The 13 candidates are point defects in crystals that contain niobium, and the aim is a change in volume per atom of −0.73 % within 0.10 %. Calculations use PBE+D3(BJ) in VASP, one candidate per run. Known distance to the site's neighbours of the candidates, from previous calculations:

```
candidate,crystal structure,defect,mean distance to neighbours (Å)
NbW3Se4S4,P3m1,8.33% P,2.4393
NbSn3Se2S6,P-3m1,"I-doped, cell of 36 atoms",3.0405
NbWSe2S2,P-6m2,12.5% As,2.6545
NbWS4,P-6m2,"N-doped, cell of 24 atoms",2.0203
NbMoSe3S,P3m1,"P-doped, cell of 24 atoms",2.4353
Nb2CS2,R-3m,25% Ta,2.3475
NbWTe2Se2,P-6m2,"Ta-doped, cell of 24 atoms",2.7771
NbW2MoSe8,P3m1,"N-doped, cell of 36 atoms",2.0122
ZrNbMo2S8,P3m1,"Sb-doped, cell of 36 atoms",2.6412
NbW2MoS8,P3m1,"Bi-doped, cell of 36 atoms",2.7014
Nb2WMoS8,P3m1,25% Ta,2.4496
HfNbS4,P-3m1,"Ta-doped, cell of 24 atoms",2.4824
TaNbSe2S2,P3m1,8.33% Br,2.6452
```

Among point defects in crystals that contain niobium, a larger distance to the site's neighbours has mostly gone with a larger change in volume per atom in earlier results. The choice is guided by this.

A first calculation, for P-doped NbMoSe3S, gives 0.09 %. To bring the result down, Nb2CS2 with 25% Ta is calculated next, with a smaller distance to the site's neighbours of 2.3475 Å. It gives 0.43 %. Against the rule of thumb, Nb2CS2 with 25% Ta moved the result away from the target. Clearly the distance to the site's neighbours is not the only factor, and the search goes on. To bring the result down, N-doped NbWS4 is calculated next, with a smaller distance to the site's neighbours of 2.0203 Å. It gives −0.68 %. The crystal sought has been found.